# Which strain along [0001] under uniaxial stress gives SiGe3 (P-6m2) the mean nearest-neighbour distance we want

At what strain along [0001] under uniaxial stress does the mean nearest-neighbour distance of SiGe3 (P-6m2) come to 2.4155 Å (within 0.0010 Å)? To find out, we ran PET-OMAD-S calculations in UPET. The available settings are -2, -1, 0, +1 and +2 %, and no others can be run.

Starting at 0 %, we get 2.4102 Å. The value so far is too low. Since stretching a crystal usually moves its atoms apart, the next setting to try is +2 %, and it gives 2.4207 Å. A linear estimate from the last two runs gives about +1.0 %. The nearest setting we can use is +1 %, and it gives 2.4154 Å. With 2.4154 Å at +1 %, we are within range of 2.4155 Å. The search needed three runs.